**Which biaxial strain in the (001) plane gives ZnO (rock salt) the strain normal to the plane we want?**

For ZnO (rock salt), which biaxial strain in the (001) plane gives a strain normal to the plane of 1.1 %, within 0.2 %? I find out by running PBE+D3(BJ) calculations in CP2K. For this exercise, runs are possible at -1.6, -0.8, +0.8 and +1.6 % only.

Starting at +0.8 %, I obtain -0.9 %.

The value so far is too low. Since a crystal that is stretched in a plane usually gets thinner across it, I know which side to search on, and I try -1.6 % next. It gives 2.0 %.

Drawing a straight line through the last two results, I expect the target near -0.86 %. I run the closest available setting, -0.8 %, and get 1.0 %.

This meets the target of 1.1 % within the tolerance, and the search stops.